The aim was a maximum zone-centre phonon frequency without LO shift of 424.1 cm⁻¹ for MgO (rock salt), within 2.0 cm⁻¹, by adjusting the biaxial strain in the (110) plane. All runs were PBEsol calculations in VASP. The calculations can only be run at -1, 0, +1 and +2 %.

The first run, at 0 %, gave 393.2 cm⁻¹.

That is below the target. To see which way the value moves, a second run was needed, and at -1 % it gave 424.4 cm⁻¹.

That falls within the tolerance, so no further runs were needed.